# Matching a target ionisation energy within a set of films with (11-20) faces

Calculations with PBEsol+D3(BJ) in VASP, performed for one candidate at a time, were used to find which of 12 films with (11-20) faces has an ionisation energy of 5.93 eV, within 0.05 eV. All calculations were performed on structures relaxed beforehand with PBE. As a starting point, the following table gives the band gap of each candidate from earlier calculations.

```
candidate,crystal structure,film,band gap (eV)
Hg5Te3Se2(11-20),R3m,9.2 Å,0.628
Cd2SeS(11-20),P3m1,6.4 Å,1.813
CdSnP2(11-20),R3m,4.2 Å,1.313
ZnCdO2(11-20),P3m1,3.4 Å,1.482
CdZnS2(11-20),R3m,6.0 Å,1.952
Al2InP2N(11-20),P3m1,7.5 Å,1.133
Al2CS(11-20),R3m,10.4 Å,0.884
MgZnSe2(11-20),P3m1,8.3 Å,2.292
Ga5As2P3(11-20),R3m,7.9 Å,1.119
ZnCdTe2(11-20),R3m,9.0 Å,1.466
K2Ge2CS(11-20),P3m1,7.0 Å,0.330
Ga2BiAs(11-20),P3m1,6.5 Å,0.252
```

Earlier results for films with (11-20) faces show that those with a larger band gap mostly have a higher ionisation energy, and this trend guided the choice of candidates.

For Ga5As2P3(11-20), the first candidate, the calculated ionisation energy is 5.21 eV. The result falls short of the target. Moving to a larger band gap, we calculated ZnCdO2(11-20) (1.482 eV) and obtained 5.93 eV. With this result within the tolerance, the crystal meets the target of 5.93 eV, and no further candidates were examined.